### Adjusting biaxial strain in the (001) plane to reach a chosen density in Mo2B (I4/mcm)

The aim of this search is to find the biaxial strain in the (001) plane at which the density of Mo2B (I4/mcm) reaches 8.99 g/cm³, within 0.02 g/cm³. Each setting is checked by a calculation with r2SCAN in VASP. The available settings are -2, -1, 0, +1 and +2 %, and runs at any other setting are not possible.

The initial run is made at 0 % and returns 9.21 g/cm³. It is known that stretching a crystal usually lowers its density. With the value so far too high, the workflow continues on the side this indicates and calculates +2 %, which yields 9.00 g/cm³. The value is close enough to the target, and the workflow ends the search at this point.